## The ionisation energy of films that contain silicon and the choice of a crystal

We now seek, among 12 films that contain silicon, a crystal with an ionisation energy of 8.3 eV, allowing 0.1 eV. The ionisation energy is obtained with r2SCAN in VASP for one candidate after another.

We begin from the mean nearest-neighbour distance of the candidates, available from earlier calculations and listed below.

| candidate | crystal structure | film | mean nearest-neighbour distance (Å) |
|---|---|---|---|
| ZnSiP2(110) | I-42d | 3.8 Å | 2.190 |
| Mg2Si(110) | antifluorite | 4.5 Å | 2.667 |
| ZrSiGe2O8(010) | Cmmm | 9.6 Å | 1.822 |
| VCoSi(110) | half-Heusler | 9.5 Å | 2.267 |
| CdSiTeC(11-20) | R3m | 3.9 Å | 2.034 |
| NbSi2BiO8(100) | I-4m2 | 6.8 Å | 1.714 |
| BaMgSi(100) | P4/nmm | 9.2 Å | 2.912 |
| LiSi2N3(110) | Cmc2_1 | 4.6 Å | 1.721 |
| HfSi2C3(110) | Cmc2_1 | 5.0 Å | 1.875 |
| ZnSiN2(100) | Pna2_1 | 10.5 Å | 1.760 |
| BSi2As(110) | I-42d | 3.6 Å | 1.991 |
| SiO2(110) | I-42d | 7.1 Å | 1.573 |

Earlier results for films that contain silicon show that those with a larger mean nearest-neighbour distance mostly have a lower ionisation energy. This guides the choice of the next candidate.

The search starts with Mg2Si(110). Its ionisation energy is 3.9 eV. The result lies below the target. We therefore turn to a crystal with a smaller mean nearest-neighbour distance, namely SiO2(110) (1.573 Å), and obtain 8.3 eV. This crystal is therefore the one we were looking for.